**A crystal with a specified work function from among films that contain aluminium**

Among 13 films that contain aluminium, we searched for one with a work function of 4.442 eV, within 0.030 eV, calculating one candidate at a time with GPAW 26.7.0 at the PBEsol level.

The mean nearest-neighbour distance of each candidate is known from earlier calculations and is listed in the following table.

| candidate | crystal structure | film | mean nearest-neighbour distance (Å) |
|---|---|---|---|
| TiAlCoRh(110) | P4mm | 6.4 Å | 2.475 |
| Zn2Al3(010) | – | 14 Å, Al at the surface | 2.749 |
| AlCuAg2(010) | Cm | 8.9 Å | 2.540 |
| Mn2AlW(110) | Heusler | 8.3 Å | 2.488 |
| TiAl6Ni(010) | C2/m | 7.8 Å | 2.574 |
| Ti5Al3Cu2(110) | – | 10 Å, Cu at the surface | 2.657 |
| TiAl2(010) | Cmmm | 6.0 Å | 2.721 |
| ZnAl4Ni(100) | I422 | 9.1 Å | 2.426 |
| Al2SbP(11-20) | R3m | 6.2 Å | 2.425 |
| Al2CoCu3(11-20) | R-3m | 3.9 Å | 2.410 |
| Al6Ga(100) | C2/m | 14.1 Å | 2.786 |
| CaAlSi(11-20) | P-6m2 | 10.5 Å | 2.678 |
| AlFeF5(100) | Immm | 5.4 Å | 1.818 |

In earlier results for films that contain aluminium, crystals with a larger mean nearest-neighbour distance mostly had a smaller work function, which guides the selection here.

1. Calculated first, AlCuAg2(010) has a work function of 4.134 eV.
2. The value lies below the target, and the next candidate, Al2CoCu3(11-20), has a smaller mean nearest-neighbour distance of 2.410 Å. It yields 4.457 eV.

With this result, the search has found the crystal it was looking for, after two runs.